The task is to find, among 11 crystals that contain phosphorus, the one with an estimated Vickers hardness of 3.8 GPa within 0.1 GPa. Calculations with PET-MAD-S 1.6+D3(BJ) in UPET 0.3.1 treat the candidates one by one. For each candidate, the formation energy is already known from earlier calculations:

```
candidate             formation energy (eV/atom)
In3AsP2 (Cm)                               -0.35
In4SbAsP2 (P-4m2)                          -0.29
Ga5SbAs2P2 (R3m)                           -0.38
Al3Ga3Sb3As2P (P31m)                       -0.35
Al5Sb2P3 (R3m)                             -0.44
Al2In2SbP3 (Amm2)                          -0.38
AlGa4P5 (I-4)                              -0.56
Al2InP2N (P3m1)                            -0.39
Al2Ga2InP5 (Cm)                            -0.56
In3As2P (I-4m2)                            -0.36
In6As5P (P3m1)                             -0.36
```

In earlier results for crystals that contain phosphorus, the estimated Vickers hardness is mostly lower when the formation energy is higher. The candidates are chosen with this in mind. The search starts with AlGa4P5, whose estimated Vickers hardness comes out at 7.5 GPa. The result exceeds the target. The search moves to a higher formation energy and takes In4SbAsP2 (-0.29 eV/atom), which gives 3.8 GPa. This matches the target of 3.8 GPa, and the search ends after two runs.